The question is at which thickness of a film with (10-10) faces the minimum direct gap of Rb2SnF6 (P-3m1) reaches 4.906 eV, within 0.010 eV. We answer it with PBEsol calculations in SIESTA. Just so it's clear, the relaxation of the structures was done earlier, with PBE. Runs exist for 5.4, 10.7, 16.1 and 21.4 Å. Those are the only settings we can pick from.

Our first setting is 5.4 Å, and it gives 5.142 eV. So the opening run was at the edge of the range, and it gave too high a value. There is no room to go further out, which means every remaining candidate is on one side. We take 16.1 Å next and get 4.949 eV.

That went the right way without reaching the target. Going further, to 21.4 Å, gives 4.909 eV. This is close enough to the target of 4.906 eV, and we can stop.